### Searching crystals that contain silver for a wanted minimum direct gap

Problem: which of 10 crystals that contain silver has a minimum direct gap of 1.95 eV, to within 0.04 eV? We calculate the minimum direct gap with r2SCAN in the unnamed code, one candidate at a time.

The table lists the mean atomic mass of the candidates, which is known in advance.

```json
[
  {"candidate": "TlAgS", "structure": "Pnma", "mean atomic mass (u)": 115},
  {"candidate": "CuAg2PS4", "structure": "I-4", "mean atomic mass (u)": 55},
  {"candidate": "AgHgAsTe3", "structure": "Cc", "mean atomic mass (u)": 128},
  {"candidate": "InAgGeSe4", "structure": "I-4", "mean atomic mass (u)": 87},
  {"candidate": "AlAgSe2", "structure": "P3m1", "mean atomic mass (u)": 73},
  {"candidate": "KAgSiO3", "structure": "C2/c", "mean atomic mass (u)": 37},
  {"candidate": "LiCdAgSiS4", "structure": "I-4", "mean atomic mass (u)": 48},
  {"candidate": "Ag2SO4", "structure": "Fddd", "mean atomic mass (u)": 45},
  {"candidate": "AgGaS2", "structure": "P3m1", "mean atomic mass (u)": 60},
  {"candidate": "AlAgS2", "structure": "P6_3/mmc", "mean atomic mass (u)": 50}
]
```

Previous results for crystals that contain silver indicate that the minimum direct gap is mostly smaller when the mean atomic mass is higher. That helps us choose among the candidates.

The first calculation, for InAgGeSe4, gives 1.36 eV. With the value too low, the next choice is CuAg2PS4, which has a lower mean atomic mass of 55 u and gives 1.61 eV. The result is below target, so KAgSiO3, with a lower mean atomic mass of 37 u, is next. It gives 2.11 eV. Drawing a straight line through the last two results, we expect the target at a mean atomic mass of roughly 43 u. We take Ag2SO4 (45 u) and obtain 1.95 eV. That makes it the crystal we set out to find.